Maximum zone-centre phonon frequency without LO shift screening across crystals of four elements

Target: maximum zone-centre phonon frequency without LO shift equal to 339.2 cm⁻¹ within 20.0 cm⁻¹, among 9 crystals of four elements. Method PBEsol, code VASP 6.6.1, one candidate per run. For reference, here is the volume per atom of every candidate, taken from earlier calculations:

| candidate | structure | volume per atom (Å³) |
|---|---|---|
| BaInAuAs2 | P3m1 | 27.1 |
| LaLuAl2O6 | I-42m | 10.3 |
| CaSn2PbO6 | P4/mmm | 13.3 |
| AlGaPN | Pmm2 | 15.1 |
| Ba2MnWO6 | Fm-3m | 13.6 |
| MgGaSe2I | P2/m | 27.2 |
| NaLi2LaSb2 | P-3m1 | 23.8 |
| LuScInN3 | I4mm | 12.4 |
| Al2In2BiAs3 | Amm2 | 27.5 |

Among crystals of four elements, a larger volume per atom has mostly gone with a lower maximum zone-centre phonon frequency without LO shift in earlier results, so the search uses that.

Starting with AlGaPN, the maximum zone-centre phonon frequency without LO shift comes out as 577.4 cm⁻¹.

That is above target. Next is BaInAuAs2, with a larger volume per atom of 27.1 Å³. Result: 199.3 cm⁻¹.

A straight line through the last two results puts the target at a volume per atom of about 22.7 Å³. The closest remaining candidate is NaLi2LaSb2 (23.8 Å³), which gives 352.5 cm⁻¹.

That is close enough to 339.2 cm⁻¹ to be within the tolerance, so this crystal is the one sought.